Search over pressure for a chosen minimum direct gap of GaInAsP (Pmm2)

The task is to find the pressure at which GaInAsP (Pmm2) has a minimum direct gap of 1.458 eV, to within 0.008 eV. I use G0W0@HSE06 in VASP 6.6.1 for the runs. I took the structures from an earlier relaxation with HSE06. The available settings are 0, 0.5, 1 and 2 GPa. I cannot run the calculation at any other value.

The first run, at 0 GPa, gives 1.361 eV.

Because the first run, at the end of the range, gave a value that was too low, I could only move in one direction. I chose 0.5 GPa and obtained 1.398 eV.

A linear estimate from the last two runs puts the target near 1.31 GPa, so I run at 1 GPa, the closest setting available. It gives 1.454 eV.

This result is close enough to the target of 1.458 eV, and I end the search after three runs.

All runs described so far are summarized below, listed in the order they were made.

| pressure (GPa) | minimum direct gap (eV) |
|---|---|
| 0 | 1.361 |
| 0.5 | 1.398 |
| 1 | 1.454 |